## Picking from point defects in crystals that contain aluminium by maximum gap near the Fermi level

The aim is a crystal with a maximum gap near the Fermi level of 0.93 eV, within 0.05 eV, chosen from 9 point defects in crystals that contain aluminium. Candidates are calculated one by one with r2SCAN in the unnamed code.

For each candidate the distance to the site's neighbours is already available from earlier calculations. I list them here.

<table>
<tr><th>candidate</th><th>crystal structure</th><th>defect</th><th>mean distance to neighbours (Å)</th></tr>
<tr><td>GaAlP2</td><td>R3m</td><td>In-doped, cell of 28 atoms</td><td>2.55</td></tr>
<tr><td>AlGa5N6</td><td>P3m1</td><td>Pb-doped, cell of 48 atoms</td><td>2.21</td></tr>
<tr><td>ZnAl2O4</td><td>spinel</td><td>S-doped, cell of 28 atoms</td><td>2.22</td></tr>
<tr><td>AlGaCu2S4</td><td>I-42m</td><td>Br-doped, cell of 32 atoms</td><td>2.69</td></tr>
<tr><td>Al2Os</td><td>I4/mmm</td><td>Zn-doped, −1.6% biaxial strain in the (001) plane, cell of 48 atoms</td><td>2.79</td></tr>
<tr><td>AlAgTe2</td><td>I-42d</td><td>Sn-doped, cell of 32 atoms</td><td>2.68</td></tr>
<tr><td>Al2SbAs</td><td>Cm</td><td>8.33% Ge</td><td>2.66</td></tr>
<tr><td>AlGa5P6</td><td>C222</td><td>C-doped, cell of 24 atoms</td><td>2.03</td></tr>
<tr><td>Y2ScAlN4</td><td>R-3m</td><td>C-doped, cell of 32 atoms</td><td>2.33</td></tr>
</table>

I rely on a pattern seen earlier for point defects in crystals that contain aluminium: those with a larger distance to the site's neighbours mostly show a smaller maximum gap near the Fermi level.

1. For C-doped AlGa5P6, the first candidate, I find 1.70 eV.
2. That is too high, so I turn to a crystal with a larger distance to the site's neighbours: S-doped ZnAl2O4, at 2.22 Å. It gives 3.59 eV.
3. The result for S-doped ZnAl2O4 moved away from the target, against the rule of thumb, so the distance to the site's neighbours is not all that matters. I carry on with the search. Since the value lies above the target, I choose a crystal with a larger distance to the site's neighbours. This is Zn-doped Al2Os (2.79 Å), which gives 0.47 eV.
4. A straight line through the last two results puts the target at a distance to the site's neighbours of about 2.71 Å. Of the crystals left, Br-doped AlGaCu2S4 comes nearest, at 2.69 Å, and it gives 0.92 eV.

This is near enough to 0.93 eV, and I take this crystal as the one sought.